Biaxial strain in the (10-10) plane and the density of CdSe (wurtzite)

For CdSe (wurtzite), the aim is a density of 5.54 g/cm³ within 0.01 g/cm³, reached by varying the biaxial strain in the (10-10) plane. The runs use r2SCAN in VASP 6.6.1. Runs can be carried out at -1, 0, +1 and +2 %, and at no other setting.

A first calculation at 0 % yields 5.49 g/cm³. It is known that stretching a crystal usually lowers its density. As the result so far is too low, the search moves to -1 %, where the value is 5.54 g/cm³. With the result inside the tolerance, the search is complete after two runs.